The aim is to find which of 13 films that contain tin has a surface energy of 0.813 J/m², within 0.040 J/m², calculating one candidate at a time with PBEsol in VASP 6.6.1. Listed here is mean nearest-neighbour distance for the candidates, as found in earlier calculations.

```
candidate	crystal structure	film	mean nearest-neighbour distance (Å)
PdSn4(110)	Ccce	11.2 Å	2.707
CrSnO4(100)	Cmmm	13.0 Å	1.900
Sn3N4(0001)	P6_3/m	5.2 Å	2.010
GeSnO4(001)	P2_1/c	5.1 Å	1.864
SnAs(001)	rock salt	11.4 Å	2.770
CuAgSn(001)	I4/mmm	12.6 Å	2.693
SnSb(110)	P4/mmm	8.7 Å	2.904
Mg2Sn(110)	antifluorite	11.9 Å	2.887
SnSe(110)	rock salt	14.7 Å	2.864
Cu2AgAuSn2(100)	I4mm	6.2 Å	2.633
AuSn(11-20)	NiAs type	6.5 Å	2.797
Ni2AuSn(110)	Heusler	8.6 Å	2.592
PtSn4(001)	Ccce	9.6 Å	2.676
```

Guiding the choice is a rule from earlier results for films that contain tin: as mean nearest-neighbour distance rises, surface energy mostly falls.

1. The search begins with CuAgSn(001), which gives 0.608 J/m².
2. Too low. Next is Cu2AgAuSn2(100), whose mean nearest-neighbour distance of 2.633 Å is smaller, with a result of 0.925 J/m².
3. Too high. Next is PtSn4(001), whose mean nearest-neighbour distance of 2.676 Å is larger, with a result of 0.799 J/m².

Being within the tolerance, this crystal concludes the search.